### Search over share of Ge replaced by Si for a specified maximum zone-centre vibration frequency of BaAlGeH (P3m1)

For BaAlGeH (P3m1), the share of Ge replaced by Si is sought at which the maximum zone-centre vibration frequency equals 1243.16 cm⁻¹ to within 0.70 cm⁻¹. The maximum zone-centre vibration frequency is calculated with PBEsol using VASP. It should be recorded that runs were possible at 0, 33.3, 66.7 and 100 % and at no other settings.

The initial run at 0 % returned 1246.87 cm⁻¹.

Because the first run was made at the extreme setting and its result was too high, the search can proceed in one direction only. The run at 33.3 % followed and gave 1243.65 cm⁻¹. The result agrees with the target of 1243.16 cm⁻¹ within the tolerance, so no further runs are needed. The search took two runs.